Screening crystals with the half-Heusler structure for a specified Fermi velocity

Task: search 15 crystals with the half-Heusler structure for a Fermi velocity of 7.983 ×10⁵ m/s within 0.300 ×10⁵ m/s, running LDA in ABINIT 10.8.3 for one candidate at a time. Below, volume per atom for each candidate, taken from earlier calculations.

```
candidate  volume per atom (Å³)
VRuSi                     14.77
MgAgBi                    23.55
CdAgSb                    22.68
InNiSn                    18.67
MgNiBi                    19.04
InNiBi                    20.60
InIrP                     17.94
MgAgSb                    21.90
MgPdBi                    21.56
ZnAgSb                    20.64
VWSi                      16.20
MgCuBi                    20.48
InIrBi                    22.26
InIrAs                    19.01
LiMgBi                    21.77
```

Earlier results for crystals with the half-Heusler structure show volume per atom and Fermi velocity mostly rising together: a larger volume per atom, a higher Fermi velocity. The next candidate is chosen accordingly. The first candidate is MgPdBi, with a Fermi velocity of 8.665 ×10⁵ m/s. Too high, so the next pick has a smaller volume per atom: ZnAgSb, 20.64 Å³, giving 10.178 ×10⁵ m/s. The value for ZnAgSb is further off than before, against the rule of thumb. Volume per atom is not all that matters, and the search continues. To bring the value down, we choose a smaller volume per atom. InIrP has 17.94 Å³ and gives 5.835 ×10⁵ m/s. By a straight line through the last two points, the target needs a volume per atom near 19.28 Å³. MgNiBi, with 19.04 Å³, is closest among the rest and yields 7.033 ×10⁵ m/s. A linear estimate places the target at about 19.91 Å³ in volume per atom. Of the remaining crystals, MgCuBi (20.48 Å³) is nearest. Result: 7.962 ×10⁵ m/s. This is the crystal sought, found after five runs.